Calculations with rigid-ion Morse, performed with LAMMPS 22 Jul 2025, are used to establish at which biaxial strain in the (111) plane the density of Cu2O (Pn-3m) comes to 5.969 g/cm³ within 0.009 g/cm³. The settings open to calculation are restricted to -1.5, 0, +1.5 and +3 %.

A first calculation is made at -1.5 %, giving 6.154 g/cm³.
The value obtained so far is too high. Since stretching a crystal usually lowers its density, the next run is made at 0 %, which gives 6.102 g/cm³.
From a straight line through the two most recent results, the target is expected at about +3.8 %. At +3 %, the closest setting available, 5.972 g/cm³ is obtained.
This is within the tolerance, and the search ends.